## A search of sheets that contain antimony for a prescribed energy above the bulk

Calculations with LDA in VASP 6.6.1 are made, one candidate after another, to find which of 11 sheets that contain antimony reaches an energy above the bulk of 0.33 J/m² within 0.01 J/m².

For each of the candidates, the mean nearest-neighbour distance is already known from previous calculations and is shown below.

| candidate | form | mean nearest-neighbour distance (Å) |
|---|---|---|
| Sb2Te3 | 2 layers | 3.0080 |
| Sb2IBrO2 | single layer | 2.5485 |
| SnBiSbS4 | single layer | 2.7420 |
| Sb2S3 | 2 layers | 2.4985 |
| Sb2TeSeS | 3 layers | 2.8075 |
| BiSbS3 | single layer | 2.6878 |
| GeSb2Te3Se | single layer | 2.8806 |
| SnSb2Te4 | single layer | 3.0238 |
| BiSbSe3 | 2 layers | 2.8381 |
| GeSb2Te4 | 2 layers | 2.9455 |
| BiSbTe2Se | 2 layers | 2.9912 |

Earlier results for sheets that contain antimony show that those with a larger mean nearest-neighbour distance mostly have a higher energy above the bulk. This guides the choice of candidates.

Starting with BiSbTe2Se, one obtains an energy above the bulk of 0.30 J/m². Since the value is too low, SnSb2Te4 is calculated next, its mean nearest-neighbour distance (3.0238 Å) being larger. The result is 0.33 J/m². This crystal therefore meets the requirement, and the search ends.